## Pressure as a control on the maximum zone-centre phonon frequency without LO shift of AlNi (CsCl type)

The aim here is to find the pressure at which AlNi (CsCl type) attains a maximum zone-centre phonon frequency without LO shift of 312.6 cm⁻¹, to within 1.0 cm⁻¹. The maximum zone-centre phonon frequency without LO shift is computed with PBEsol in Quantum ESPRESSO. It should be kept in mind that the calculations were restricted to 0, 2.5, 5 and 7.5 GPa.

At 0 GPa, the initial run returns 303.5 cm⁻¹. With the extreme setting already giving too low a value, the search can only proceed in one direction. The next run therefore uses 2.5 GPa, and the value it gives is 312.2 cm⁻¹. With the result now inside the tolerance, the search ends. It required two runs in all.